Strain along [001] under uniaxial stress as a means of setting the transverse strain of FeSe2 (Pnnm)

The question addressed here is what strain along [001] under uniaxial stress gives FeSe2 (Pnnm) a transverse strain of −0.20 %, within 0.05 %. It is answered by a sequence of PET-OMat-S calculations in UPET. Calculations are available only at the following settings: -2, -1, +1 and +2 %.

At +2 %, the initial calculation yields −0.45 %.

So far the result is too low. It is known that a crystal that is stretched in one direction usually shrinks across it. The search therefore moves to +1 %, which yields −0.23 %. This lies within the tolerance around the target of −0.20 %, and the search ends after two runs.